**Finding the pressure at which NiCu (R-3m) reaches a target lattice parameter a**

At which pressure does the lattice parameter a of NiCu (R-3m) come to 2.456 Å, within 0.001 Å? This was determined from PBEsol calculations in SIESTA 5.4.2. Within this study, runs can be made at 0, 2, 4 and 6 GPa and at no other setting.

Our initial setting of 0 GPa gives 2.470 Å. At this stage the result was too high. It is known that pressure usually shortens the lattice parameters, so 2 GPa was chosen next, giving 2.463 Å. From a straight line through the two most recent points, the target lies at roughly 4.0 GPa. At 4 GPa, the closest setting available, we obtain 2.456 Å. No further settings were tried, as this value falls within the tolerance. The search thus required three runs.

A full record of the runs, kept in the order of execution, is given in the table below.

```
pressure (GPa)  a (Å)
0               2.470
2               2.463
4               2.456
```